## Finding the biaxial strain in the (0001) plane that gives RbFeCl3 (P6_3/mmc) a target volume per atom

This brief looks for the biaxial strain in the (0001) plane at which RbFeCl3 (P6_3/mmc) has a volume per atom of 26.4 Å³, to within 0.1 Å³. The calculations use MACE-MPA-0 and are run with MACE. For reference, the available settings are -2, -1, 0, +1 and +2 %, and no others.

The search starts at +1 %, with a result of 26.8 Å³.

A value that is too high calls for a change of setting, and stretching a crystal usually gives it more volume. The next choice is 0 %, with a result of 26.4 Å³. That is close enough to the target of 26.4 Å³, and the search stops here.